For BN (P-6m2), the biaxial strain in the (0001) plane was sought at which the density equalled 2.54 g/cm³ to within 0.02 g/cm³. All runs used rev-vdW-DF2 in VASP 6.6.1. Only the settings -4.5, -3, -1.5 and 0 % were available for runs.

The first run, at 0 %, gave 2.33 g/cm³.

It was known that stretching a crystal usually lowers its density. As the current value was too low, the search moved to -3 %, which gave 2.48 g/cm³.

The last two runs, joined by a straight line, indicated about -4.2 %. At -4.5 %, the closest available, the result was 2.57 g/cm³.

The search was closed with no setting inside the tolerance. Results for -4.5 % and -3 %, which were neighbours in the available set, lay on either side of 2.54 g/cm³. -4.5 % gave the closer value, 2.57 g/cm³. A straight-line fit between them reached the target at approximately -4.0 %.

All runs from the steps above were collected in the table below, earliest first.

```
strain (%),density (g/cm³)
0,2.33
-3,2.48
-4.5,2.57
```